Finding a crystal with a chosen density of states near the Fermi level among crystals that contain niobium

We look for a crystal with a density of states near the Fermi level of 0.359 states/eV per atom, give or take 0.030 states/eV per atom, among 9 crystals that contain niobium. The calculations use vdW-DF-cx in VASP 6.6.1 and are done for one candidate at a time.

Earlier calculations give the mean nearest-neighbour distance of each candidate, listed in the table below.

```
candidate                  mean nearest-neighbour distance (Å)
TiNbN2 (P4/mmm)                                           2.16
NbTe2 (R3m)                                               2.80
NbN (WC type)                                             2.22
NbPt2 (Immm)                                              2.79
NbN (P-62m)                                               2.08
Zr2Nb2CN3 (R-3m)                                          2.23
Zr2HfNbN4 (P-6m2)                                         2.24
NbSe2 (R3m)                                               2.60
BaNbO3 (cubic perovskite)                                 2.22
```

Among crystals that contain niobium, a larger mean nearest-neighbour distance mostly goes with a higher density of states near the Fermi level, according to earlier results. This helps us choose the next candidate. Starting with BaNbO3, we find a density of states near the Fermi level of 0.252 states/eV per atom. Too low. We therefore choose Zr2HfNbN4, whose mean nearest-neighbour distance is larger (2.24 Å), and find 0.361 states/eV per atom. We have found the crystal we were looking for, which ends the search.